Among 8 crystals of three elements, which reaches an elastic constant C11 of 117.44 GPa to within 10.00 GPa? Calculations with GPAW 26.7.0 at the PBEsol level, one crystal at a time, decide it. Earlier calculations give the mean nearest-neighbour distance of each candidate:

```
candidate	structure	mean nearest-neighbour distance (Å)
NbAlCo2	P4/mmm	2.502
YNiSb	half-Heusler	2.712
KTlCl2	P-3m1	3.126
Ta2IrW	P4/mmm	2.761
LuYO3	P3m1	2.230
KNaTe	P4/nmm	3.240
Hg3Te2S	I-4m2	2.704
BaMg2Bi2	P-3m1	3.072
```

Among crystals of three elements, a larger mean nearest-neighbour distance has mostly gone with a lower elastic constant C11 in earlier results. The choice follows this.

First up is KNaTe: 33.47 GPa. Since the value is too low, we pick BaMg2Bi2 with its smaller mean nearest-neighbour distance (3.072 Å) and obtain 66.53 GPa. From a straight line through the last two points, the mean nearest-neighbour distance should be near 2.813 Å. We choose Ta2IrW, with 2.761 Å, and obtain 373.86 GPa. The search ends without a match. The results so far and the search rule put the wanted mean nearest-neighbour distance between 2.761 Å and 3.072 Å, and no untried candidate falls in that range. The closest result was that of BaMg2Bi2, at 66.53 GPa.